### Crystals of space group P3m1 that contain oxygen: selection by band gap

Among 8 crystals of space group P3m1 that contain oxygen, a crystal with a band gap of 1.377 eV, to within 0.050 eV, was sought. Candidates were calculated one after another with vdW-DF-C09, using SIESTA. Earlier calculations had already provided the formation energy for each candidate, as shown below.

| candidate | formation energy (eV/atom) |
|---|---|
| MgZn2O3 | -2.0241 |
| ZnCdO2 | -1.3227 |
| MgZn5O6 | -1.8473 |
| ZnGeO2 | -1.1791 |
| Zn5CuO6 | -1.4462 |
| Zn5CdO6 | -1.5427 |
| Zn2CuO3 | -1.2401 |
| ZnHgO2 | -0.9737 |

Among crystals of space group P3m1 that contain oxygen, a higher formation energy had been found mostly to go with a smaller band gap in earlier results. The search made use of this trend. Starting with Zn5CdO6, the calculation gave 0.241 eV. As the value fell short of the target, the next candidate was MgZn2O3, whose formation energy was lower at -2.0241 eV/atom. The result was 1.368 eV. At 1.368 eV, the result for MgZn2O3 met the target of 1.377 eV. In total, two runs had been made.